# Reaching a target volume per atom in GeSn2N4 (P2_1/m) by adjusting the strain along [001] under uniaxial stress

For GeSn2N4 (P2_1/m), the aim is a volume per atom of 15.47 Å³, within 0.01 Å³. The strain along [001] under uniaxial stress is varied, and each setting is calculated with AM05 in SIESTA. Calculations are available only at -2, -1, 0, +1 and +2 %.

A first run at +1 % gives 15.55 Å³.

So far the value is too high. The relevant fact is that stretching a crystal usually gives it more volume. Accordingly, −1 % is tried next. Its result is 15.48 Å³. The target of 15.47 Å³ is thus met within the tolerance. The search ends after two runs.